The target is a density of 1.8 g/cm³ for Ba6NaLiN2 (P-6m2), to within 0.1 g/cm³. The setting varied is share of Ba replaced by Ca, and each run uses PET-OMAD-S in UPET 0.3.1. The data cover the settings 0, 16.7, 66.7, 83.3 and 100 % and no others.

The search begins at 0 %, with a result of 3.7 g/cm³. Too high a value at the very first setting, which lies at one end of the range, leaves settings on one side only. Of these, 66.7 % is tried next and gives 2.5 g/cm³. Moving further in the same direction, to 100 %, gives 1.8 g/cm³. The search is complete after three runs, since the result lies within the tolerance.